Goal: the biaxial strain in the (001) plane where Zr3HfO8 (P-4m2)'s volume per atom comes to 10.308 Å³, within 0.040 Å³. Calculations are done with PET-OMAD-S in UPET. The available settings are -4.5, -3, -1.5 and 0 %, and no others.

We begin at −3 % and get 10.540 Å³. At this point the value is too high. The next setting follows from a known fact: stretching a crystal usually gives it more volume. So we take −4.5 %. This gives 10.326 Å³. That is close enough. The search took two runs.